We have 10 crystals of space group Imm2 and want the one with a maximum zone-centre phonon frequency without LO shift of 163.75 cm⁻¹, allowing 20.00 cm⁻¹. The maximum zone-centre phonon frequency without LO shift is calculated with SevenNet-l3i5 in SevenNet 0.13.0 for one candidate at a time. The following table shows the volume per atom for all candidates, known from earlier calculations.

```
candidate     volume per atom (Å³)
ZrHfVN3                       11.0
ZrHfCrN3                      11.1
Al2Ga3As2P3                   21.8
BaSrPb2O6                     16.0
ZnCdHgTe3                     34.2
Si2GeSnO8                      9.5
TiNbVN3                        9.8
CoNiIrSi6                     13.9
Ta2Sn2Pb4O13                  14.8
CoNiPt                        12.5
```

For crystals of space group Imm2, a larger volume per atom mostly goes with a lower maximum zone-centre phonon frequency without LO shift, according to earlier results. This helps us decide which candidate to try. Our first run is for Si2GeSnO8, which gives 870.16 cm⁻¹. The result is above the target. We therefore pick a crystal with a larger volume per atom, ZnCdHgTe3 (34.2 Å³), and get 164.36 cm⁻¹. We have found it: ZnCdHgTe3, with 164.36 cm⁻¹, after two runs.